### Search for a shear modulus target among crystals of space group P-3m1 that contain oxygen

Among 10 crystals of space group P-3m1 that contain oxygen, a crystal is sought whose shear modulus is 50.8 GPa ± 2.0 GPa. Candidates are calculated one by one with SevenNet-l3i5 in SevenNet.

The table lists the formation energy of each candidate as obtained in earlier calculations.

```
candidate	formation energy (eV/atom)
LaYAl2O6	-3.147
Ba2SrHf3O9	-3.375
Ag8OF3	-0.552
Sc2GaInO6	-2.454
Cs3Ta2NbO9	-2.308
ScAlCu2O4	-2.163
AlIn2Cu3O6	-1.373
ScGa3Cu4O8	-1.575
Ba3TiSn2O9	-2.492
LiTi2O3	-2.555
```

The choice is guided by earlier results for crystals of space group P-3m1 that contain oxygen, in which a higher formation energy was mostly accompanied by a lower shear modulus.

The first candidate is Cs3Ta2NbO9, with a shear modulus of 108.7 GPa. The value is above the target, which calls for a higher formation energy. Ag8OF3, at −0.552 eV/atom, gives 18.7 GPa. A linear estimate gives about −1.178 eV/atom for the formation energy required. Among the candidates not yet calculated, AlIn2Cu3O6 is closest at −1.373 eV/atom. Its result is 41.3 GPa. From a straight line through the two latest results, the formation energy sought is about −1.718 eV/atom, so ScGa3Cu4O8, whose formation energy of −1.575 eV/atom is nearest among those remaining, is calculated next. It gives 50.7 GPa. This crystal is the one sought, and the search ends after four runs.